At which biaxial strain in its plane does the mean nearest-neighbour distance of Sb2Se3 (single layer) reach 2.6295 Å, within 0.0010 Å? Calculations with PET-MAD-S 1.6 in UPET answer this. Calculations can be done for 0, +1, +2 and +4 % and for no other setting.

First run: at 0 %, the value is 2.6231 Å. So far the result is too low. Since stretching a crystal usually moves its atoms apart, the next run uses +1 %. The result is 2.6256 Å. By a linear estimate, the target lies at about +2.6 %. The next run is at +2 %, the nearest available setting. It yields 2.6288 Å. This falls within the tolerance of the target value, 2.6295 Å. The search ends after three runs.

The table below lists all runs in the order they were made.

```
strain (%)  mean nearest-neighbour distance (Å)
0                                        2.6231
1                                        2.6256
2                                        2.6288
```